One candidate at a time, PBE calculations in VASP give the band gap of 15 crystals of space group C2 that contain phosphorus, until one reaches 0.49 eV within 0.09 eV.

Earlier calculations give the mean nearest-neighbour distance of each candidate:

```
candidate      mean nearest-neighbour distance (Å)
Ta3Nb3PN5                                   2.2220
Al2GaIn3As4P2                               2.4985
Zn2GeP2I2                                   2.4435
Ga4P3F3                                     2.0982
In2AsPO8                                    1.7156
Ga2AsP                                      2.4162
Al2Cu2SbPCl2                                2.2925
Zn2GeP2Br2                                  2.3757
Sb2AsPO10                                   1.7233
NaVP2S7                                     2.1611
Al6Sb2AsP3                                  2.4627
In2AsP                                      2.6121
Ag2P2Te5S                                   2.5038
Zn2GeP2Cl2                                  2.3093
Al2In2SbAs2P                                2.5052
```

Previous work on crystals of space group C2 that contain phosphorus shows that their mean nearest-neighbour distances and band gaps mostly move in opposite directions, which guides the selection.

For Zn2GeP2Br2, calculated first, the result is 0.63 eV. Since the value exceeds the target, Zn2GeP2I2 follows, with a larger mean nearest-neighbour distance of 2.4435 Å. It yields 0.83 eV. The result for Zn2GeP2I2 moved away from the target, against the rule of thumb. So the mean nearest-neighbour distance is not all that counts, and the search continues. To lower the result, we choose Al2In2SbAs2P, whose mean nearest-neighbour distance of 2.5052 Å is larger. The calculation gives 0.55 eV. This crystal is therefore the one sought, and the search ends after three runs.